## Biaxial strain in the (0001) plane as a handle on the volume per atom of La2TiZnO6 (R-3)

At which biaxial strain in the (0001) plane does the volume per atom of La2TiZnO6 (R-3) reach 12.46 Å³, to within 0.02 Å³? We answer this with CHGNet 0.3.0 calculations in the chgnet package. We can run the calculations at -3, -2, -1 and 0 %, and at no other settings.

We start at 0 % and obtain 12.61 Å³. So far the result is too high, and stretching a crystal usually gives it more volume. That points to -1 % as the next setting. It gives 12.47 Å³. This is within the tolerance, so the search ends here.